### Finding the pressure that gives Ca2PI (R-3m) a target mean nearest-neighbour distance

At which pressure does the mean nearest-neighbour distance of Ca2PI (R-3m) come to 2.898 Å, within 0.007 Å? Calculations with optB88-vdW in VASP answer the question. A run is possible at 0, 2, 4 and 8 GPa, and at no setting in between or beyond.

A first run at 0 GPa returns 2.975 Å. The current value is too high, and pressure usually brings the atoms closer together. The search therefore continues with 2 GPa, where it finds 2.932 Å. Drawing a straight line through the last two results, we expect the target at about 3.6 GPa. The run at 4 GPa, the nearest option, yields 2.896 Å. The target, 2.898 Å, is reached within the tolerance, and the search stops.